Target: a band gap of 1.224 eV (within 0.008 eV) for SnSe2 (CdI2 type). The number of layers is varied and each setting is calculated with HSE06@PBE in GPAW 26.7.0. The geometries were relaxed with PBE+D3(BJ) prior to these calculations. The answer is limited to the computed settings, which are 1, 2, 3 and 4 layers.

The first run, at 2 layers, gives 1.246 eV. Too high so far. A second run at 4 layers fixes the direction and gives 1.149 eV. Since the target falls between the runs at 2 layers and 4 layers, the next run is at 3 layers, between them. The result is 1.226 eV. This is within the tolerance of the target, and the search ends after three runs.